# Search among crystals of space group Pm for a target density

Runs with PET-OMAD-S in UPET are used to find a crystal with a density of 3.87 g/cm³, within 0.20 g/cm³. There are 14 crystals of space group Pm to choose from, and they are calculated one at a time.

The mean atomic mass is known for all candidates. The table lists it.

```
candidate     mean atomic mass (u)
In8As3P5                     81.14
Ag6AsPS8                     63.10
Sc2V2AlGaAs2                 54.79
Si3Ge2SnN8                   32.88
TaNbP2                       83.95
Si2GeN4                      26.40
ZrHfTi2Mo2N6                 53.45
In2AsP                       83.88
Al3In2B3N8                   28.44
Ni6Pt2Si7Ge                  63.22
Be3CdTe2Se2                  69.07
Y2Al3Ga3N8                   36.25
Ga3InSb2As2                  89.67
AlGa2InP4                    50.64
```

For crystals of space group Pm, earlier results link mean atomic mass and density. A higher value of one mostly comes with a higher value of the other. The choice of candidates follows this.

The search starts with Ga3InSb2As2. The result is 5.54 g/cm³.

The result is too high. So the search turns to a lower mean atomic mass. The choice is Ag6AsPS8, at 63.10 u. Its result is 4.95 g/cm³.

Too high a value calls for a lower mean atomic mass. The next candidate is ZrHfTi2Mo2N6, at 53.45 u. The result is 8.64 g/cm³.

For ZrHfTi2Mo2N6, the value went the wrong way. The mean atomic mass alone does not decide the outcome. The search continues. To bring the value down, a crystal with a lower mean atomic mass is needed. Si2GeN4, with a mean atomic mass of 26.40 u, gives 3.96 g/cm³.

The result for Si2GeN4 is 3.96 g/cm³. This meets the target.